### Screening point defects in crystals that contain titanium for a target change in volume per atom

Which of 14 point defects in crystals that contain titanium has a change in volume per atom of 5.884 %? A deviation of up to 0.200 % is accepted. The change in volume per atom is computed with rVV10 in the unnamed plane-wave code, for one crystal after another. Each candidate has a distance to the site's neighbours from earlier calculations. These values are collected in the following table.

| candidate | crystal structure | defect | mean distance to neighbours (Å) |
|---|---|---|---|
| TiPBr | P3m1 | Ge-doped, cell of 27 atoms | 2.62 |
| TiWMo2Te8 | Imm2 | As-doped, cell of 24 atoms | 2.54 |
| TiNbSe | P4/nmm | Te-doped, cell of 24 atoms | 2.86 |
| Ti3WTe8 | P-6m2 | As-doped, cell of 48 atoms | 2.58 |
| HfTiSe2S2 | P3m1 | As-doped, cell of 24 atoms | 2.68 |
| TiMoSe2S2 | P3m1 | As-doped, cell of 24 atoms | 2.58 |
| ZrTiSe4 | P2/m | 25% Bi | 3.06 |
| TiSe2 | CdI2 type | 11.1% Hf | 2.67 |
| TiVSn2Se8 | Cm | I-doped, cell of 24 atoms | 2.97 |
| TiS2 | CdI2 type | Br-doped, cell of 27 atoms | 2.72 |
| Ti2Te2C | I4/mmm | P-doped, cell of 25 atoms | 2.49 |
| Ti4Te3Se3S2 | P3m1 | 25% Sb | 2.79 |
| Hf2TiTaSe8 | C2/m | P-doped, cell of 36 atoms | 2.51 |
| TiSnSe4 | P3m1 | Ga-doped, cell of 24 atoms | 2.65 |

Earlier results cover point defects in crystals that contain titanium. They show that a larger distance to the site's neighbours mostly comes with a larger change in volume per atom. The workflow uses this to pick candidates.

Ge-doped TiPBr is calculated first. It gives -0.107 %. The value falls short of the target. A crystal with a larger distance to the site's neighbours is chosen next: ZrTiSe4 with 25% Bi, at 3.06 Å. It gives 5.999 %. Its result matches the target of 5.884 % within the tolerance. This crystal is the one sought.